The question addressed here is which of 11 crystals of three elements has a band gap of 0.6 eV, within 0.1 eV. The band gap is calculated with r2SCAN+D3(BJ) in VASP, one candidate at a time. The crystal structures used here had previously been relaxed with PBEsol.

For all candidates, the mean atomic mass is available beforehand. The values are as follows.

\begin{tabular}{lrr}
\hline
candidate & structure & mean atomic mass (u) \\
\hline
KSbO3 & Fd-3m & 42 \\
Al3AsP2 & P3m1 & 36 \\
InB3N4 & P-43m & 25 \\
Ge2Se3S & C2 & 69 \\
SrInPb & Pnma & 137 \\
In2AsP & P-4m2 & 84 \\
Al5As4P & R3m & 47 \\
ZnCdTe2 & P3m1 & 108 \\
AlIn2N3 & Cmc2\_1 & 50 \\
Ga4InAs5 & I-4m2 & 77 \\
Zn2CdSn & F-43m & 90 \\
\hline
\end{tabular}

In earlier results for crystals of three elements, the mean atomic mass and the band gap mostly move in opposite directions: a higher mean atomic mass goes with a smaller band gap. This is used to select candidates.

The search begins with AlIn2N3, which gives 1.4 eV.

With the value too high, Ga4InAs5 is chosen next for its higher mean atomic mass of 77 u. Its result is 0.7 eV.

Having reached the target after two runs, the search ends with this crystal.